### Screening of crystals that contain phosphorus by maximum zone-centre phonon frequency without LO shift

This section looks for a maximum zone-centre phonon frequency without LO shift of 397.8 cm⁻¹, to within 10.0 cm⁻¹, among 13 crystals that contain phosphorus. The maximum zone-centre phonon frequency without LO shift of each candidate is computed separately with PBE in VASP 6.6.1.

The following table gives each candidate with its volume per atom, taken from earlier calculations.

```
candidate             volume per atom (Å³)
Ga3SbAsP (Cm)                       24.773
In4Sb3P (P-43m)                     33.759
ScAlP2 (P3m1)                       23.529
Al5SbAs3P (Imm2)                    24.197
PH4F (P6_3mc)                       16.245
In4SbP3 (P-43m)                     28.802
Ga7As2P5 (R3m)                      21.630
In4SbAsP2 (Amm2)                    29.620
Ca3Ag3SbP2 (P-6)                    21.884
WP (WC type)                        14.656
ZrCoP (half-Heusler)                15.440
InBP2 (P-4m2)                       18.070
Ga2AsP (Cm)                         22.245
```

The choice is guided by earlier results for crystals that contain phosphorus, in which a larger volume per atom mostly coincides with a lower maximum zone-centre phonon frequency without LO shift.

We start with In4SbAsP2, which gives 283.1 cm⁻¹. Being below the target, this calls for a smaller volume per atom. In4SbP3, at 28.802 Å³, gives 282.5 cm⁻¹. The result for In4SbP3 moved away from the target, against the rule of thumb, so the volume per atom is not all that counts. The search continues. Being below the target, this calls for a smaller volume per atom. Al5SbAs3P, at 24.197 Å³, gives 405.4 cm⁻¹. The crystal matches the target value 397.8 cm⁻¹ within the tolerance, which ends the search.